The aim here is to find the biaxial strain in the (001) plane at which the Fermi velocity of NbAg (P4/mmm) reaches 5.91 ×10⁵ m/s, within 0.04 ×10⁵ m/s. This is done with calculations using PBEsol in VASP. No settings other than -3, -1.5, 0, +1.5 and +3 % can be used in the calculations.

The search starts at 0 %, where the result is 5.55 ×10⁵ m/s. The result lies below the target, but with only one run it is not clear which way to move. A second run at +1.5 % gives 5.30 ×10⁵ m/s. A linear estimate from the last two runs gives about -2.2 %. The next run is therefore made at -1.5 %, the nearest available setting, and gives 5.89 ×10⁵ m/s. The target of 5.91 ×10⁵ m/s is reached at -1.5 %, where the value is 5.89 ×10⁵ m/s. This needed three runs.